We seek the pressure that brings the change in volume per atom of GeTe (R3m) to -4.15 %, within 0.30 %, using AM05 calculations in VASP. Only the settings 1, 2, 3 and 4 GPa are available for calculation.

First run, at 3 GPa: -5.89 %.

The result falls short of the target. To find the direction, a second run is made at 4 GPa, giving -7.40 %.

A straight line through the last two runs reaches the target at about 1.8 GPa. The nearest available setting is 2 GPa, which gives -4.21 %.

The result lies within the tolerance around the target -4.15 %. The search stops after three runs.